At which strain along [001] under uniaxial stress does the mean nearest-neighbour distance of BaSrNiAsO6 (F-43m) reach 2.0533 Å, to within 0.0009 Å? Calculations with PET-MAD-S 1.6 in UPET 0.3.1 answer the question. The available runs cover 0, +1, +2 and +3 % and nothing in between.

We start at 0 % and obtain 2.0581 Å. An extreme setting was tried first, and the result was too high. The settings on the far side of it do not exist, so the search turns to +2 %. This run gives 2.0455 Å.

A straight line through the last two runs reaches the target at about +0.8 %. The nearest available setting is +1 %, which gives 2.0529 Å. The value meets the target of 2.0533 Å within the tolerance. The search is complete after three runs.